This search asks which thickness of a film with (100) faces gives TiWO5 (Pmn2_1) a minimum direct gap of 2.62 eV, with a tolerance of 0.05 eV. The answer comes from a series of calculations with revPBE in SIESTA. Before these calculations, the crystal structures had already been relaxed with a different method, PBE. Only 3.8, 5.7, 7.6 and 9.5 Å are available as settings for the runs, and any answer must be chosen from among them.

To get started, we calculate at 9.5 Å and obtain 1.62 eV.

Since the first run sat at the edge of the available settings and its value was too low, all remaining candidates lie on one side. Of these, 5.7 Å comes next, and it gives 2.48 eV.

That step helped, though not enough. Going further, to 3.8 Å, we get 2.65 eV.

That result is close enough to the target, 2.62 eV, and the search ends after three runs.